The strain normal to the plane of VC (rock salt) was calculated with tblite at the GFN1-xTB level for several values of the biaxial strain in the (001) plane, until a value of 0.547 % was reached within 0.100 %. Only the settings -2, -1, +1 and +2 % could be sampled in the calculations.

The first calculation, performed at -2 %, yielded 1.260 %. The value obtained so far was too high. Since a crystal that is stretched in a plane usually gets thinner across it, the search moved to -1 %, which gave 0.610 %. The deviation from the target of 0.547 % is smaller than the tolerance, and the search was stopped at this point.